This study addressed the biaxial strain in the (0001) plane required for a mean nearest-neighbour distance of 2.6768 Å in In4TeSeS2 (P3m1), within 0.0030 Å. The mean nearest-neighbour distance was calculated with PBE+D3(BJ) using the unnamed code. Only the settings -3, -1.5, 0, +1.5 and +3 % were available for the calculations.

The search began at 0 %, which gave 2.6502 Å.
The next step followed from the fact that stretching a crystal usually moves its atoms apart. Given that the value so far was too low, +1.5 % was evaluated and produced 2.6630 Å.
Drawing a straight line through the last two points gave an estimate of about +3.1 %. The nearest available setting was +3 %, which gave 2.6762 Å.
This value fell within the tolerance, so the search was concluded after three runs.